For SiC (P6_3mc), the pressure is sought at which the volume per atom equals 9.91 Å³ to within 0.03 Å³. The runs are done with PBE+D3(BJ) in GPAW. The available settings are limited to 0, 5, 10 and 15 GPa.

The search starts at 5 GPa, which gives 10.11 Å³. It is known that pressure lowers the volume per atom. The value so far being too high, 15 GPa was chosen next and gave 9.73 Å³.

A linear estimate from the last two results puts the target near 10.3 GPa. The closest setting is 10 GPa, which gives 9.91 Å³. The target of 9.91 Å³ is met within the tolerance, and the search is complete.